We look among 9 crystals of space group Imm2 for one with a density of 5.110 g/cm³, within 0.100 g/cm³. The candidates are calculated one after the other with PBE+D3(BJ), using CP2K.

The table below gives the mean atomic mass of each candidate, which is known in advance.

\begin{tabular}{lr}
\hline
candidate & mean atomic mass (u) \\
\hline
GaIn2AsN2 & 67.0 \\
MgZn4Se4S & 63.4 \\
In5AsP4 & 77.3 \\
Al2GaN3 & 27.6 \\
AlB7N8 & 13.4 \\
Ga2In3As3P2 & 77.1 \\
NaNO2 & 17.2 \\
In2BSb3 & 101.0 \\
AlB3N4 & 14.4 \\
\hline
\end{tabular}

Since earlier results for crystals of space group Imm2 show the density mostly to be higher when the mean atomic mass is higher, the candidates are chosen with this in mind. Starting with MgZn4Se4S, we obtain a density of 4.606 g/cm³. As the result lies below the target, the next choice is Ga2In3As3P2, with a higher mean atomic mass of 77.1 u. It gives 5.075 g/cm³. This crystal is therefore the one we were looking for, and no further candidates need checking.